The aim is to identify, among 13 crystals of space group Pmm2, one with a mean nearest-neighbour distance of 1.95 Å within 0.03 Å, and to this end the candidates are calculated one at a time with r2SCAN in VASP.

For all candidates the mean atomic mass is known in advance, as the following table shows.

```
candidate	mean atomic mass (u)
Al2CuAg	56
TiTaSiGe	82
Si3Ge	39
MnFeCo2Ni4	58
Ba2ScTaO6	60
HfTiV2N4	48
BaZr2PbO6	62
Cd4Hg4Te6SeS	133
Ni6PdPt	82
Si3GeSnC3	39
ZrTiGe2O6	38
TaNbS5	62
Al2In2BiSbAs2	96
```

Among crystals of space group Pmm2, a higher mean atomic mass has mostly gone together with a larger mean nearest-neighbour distance in earlier results, which provides a guide for the search. The search opens with Al2CuAg, for which the mean nearest-neighbour distance comes to 2.66 Å. Since this is too high, a crystal with a lower mean atomic mass is taken next: Si3Ge, with a mean atomic mass of 39 u, which gives 2.37 Å. Because the value exceeds the target, ZrTiGe2O6 is tried next, since its mean atomic mass of 38 u is lower. It returns 1.95 Å. With this result, the crystal in question is identified as the one that was sought, after three runs in total.